## Finding a wanted band gap among crystals that contain hafnium

Among 14 crystals that contain hafnium, I searched for one with a band gap of 3.44 eV, within 0.10 eV. The calculations used LDA in GPAW, one candidate per run. I took structures that had already been relaxed with r2SCAN. For all candidates, the mean atomic mass is known beforehand:

```
candidate           mean atomic mass (u)
SrHfSi3O9 (P-6c2)                  35.31
ZrHfSn2O8 (Pm)                     52.93
HfSiGe2O8 (Pm)                     39.99
Zr3HfN4 (Cmmm)                     63.52
Hf2TiGeO8 (Cm)                     50.46
Ba2SrHf3O9 (Cmmm)                  69.45
BaHfAl2O6 (P4/mmm)                 46.58
Hf3BN2 (Immm)                      95.72
Zr2HfPb3O9 (P3m1)                  75.10
ZrHfSi2Ge2 (C2)                    78.52
HfSi2SnO8 (Imm2)                   40.11
ZrHfO4 (Cmmm)                      55.62
Zr3HfS8 (Cmmm)                     59.05
Hf2Ta3 (C2/m)                     179.97
```

Earlier results for crystals that contain hafnium show that those with a higher mean atomic mass mostly have a smaller band gap. I used that to choose among the candidates. I started with Zr2HfPb3O9, which gives 2.96 eV. This falls short. Ba2SrHf3O9 has a lower mean atomic mass, 69.45 u, so I tried it next. It gives 3.49 eV. This is the one. The search among the crystals stops here.